**The mean nearest-neighbour distance of crystals that contain lithium: a search for a given value**

Which of 12 crystals that contain lithium has a mean nearest-neighbour distance of 2.61 Å, within 0.04 Å, is examined here with PET-MAD-S 1.6 in UPET 0.3.1, the mean nearest-neighbour distance being calculated for one candidate at a time.

Known values of the mean atomic mass for the candidates are collected in the following table.

| candidate | mean atomic mass (u) |
|---|---|
| Li2CdSnS4 (Pmn2_1) | 46.7 |
| BaLiH3 (cubic perovskite) | 29.5 |
| Li2CdSiS4 (I-42m) | 35.3 |
| LiNbSe3 (R-3c) | 67.4 |
| Li4NbO4 (I4/m) | 20.5 |
| CaLiTl2 (F-43m) | 113.9 |
| LiScN2F2 (P2_1/c) | 19.7 |
| RbLiNb2Se6 (R32) | 75.2 |
| LiZnSb (half-Heusler) | 64.7 |
| LiAlPCl (P6_3mc) | 25.1 |
| Li3In2Bi2 (C2/m) | 95.5 |
| Li5AgCl6 (P-3m1) | 29.6 |

In earlier results for crystals that contain lithium, crystals with a higher mean atomic mass were mostly found to have a larger mean nearest-neighbour distance, and this was taken into account in choosing the next candidate. The first crystal examined is LiAlPCl, and its mean nearest-neighbour distance is 2.32 Å. The value is too low, and Li2CdSnS4, having a higher mean atomic mass of 46.7 u, is therefore examined. It gives 2.42 Å. Linear estimation based on the previous two results points to a mean atomic mass of about 87.7 u. Accordingly, Li3In2Bi2, with 95.5 u, is calculated next, giving 2.86 Å. The last two results, joined by a straight line, indicate a mean atomic mass of approximately 67.8 u. The candidate closest to this, LiNbSe3 (67.4 u), gives 2.53 Å. A straight-line estimate through the latest two results gives a mean atomic mass of about 74.2 u. Of the candidates not yet calculated, RbLiNb2Se6 lies nearest, at 75.2 u, and yields 2.64 Å. The target of 2.61 Å is reached within the tolerance, and the search was completed after five runs with this crystal.